# Selecting from crystals that contain lanthanum by shear modulus

Which of 12 crystals that contain lanthanum has a shear modulus of 36.30 GPa, within 2.00 GPa? We calculate the shear modulus with MACE-MPA-0 in MACE, one candidate at a time. Each candidate already has a calculated formation energy. The values are these:

| candidate | structure | formation energy (eV/atom) |
|---|---|---|
| La2Si3N4O3 | P-42_1m | -2.207 |
| Ba2La2CuO6 | I4/mmm | -2.631 |
| LaGa5Co | P4/mmm | -0.449 |
| Sr2LaTaP4 | C2/m | -1.027 |
| LaGaInCo | Cmmm | -0.395 |
| La2CdSiO6 | R-3 | -2.894 |
| LaNd | R-3m | 0.003 |
| LiLa5Si4 | Amm2 | -0.530 |
| LaSn4 | Cmcm | -0.454 |
| Sr2LaTaAs4 | C2/m | -0.966 |
| LaNbAlPbO6 | P4_2/mmc | -2.671 |
| La2YAlO6 | Amm2 | -3.474 |

For crystals that contain lanthanum, earlier results link a higher formation energy to a lower shear modulus in most cases. The search uses this to pick candidates.

1. We start with LaSn4. Its shear modulus comes out as 19.86 GPa.
2. The result stays under the target. The next candidate, Sr2LaTaP4, has a lower formation energy (-1.027 eV/atom) and gives 37.31 GPa.

That is within the tolerance, so this crystal is the one sought. The search stops here.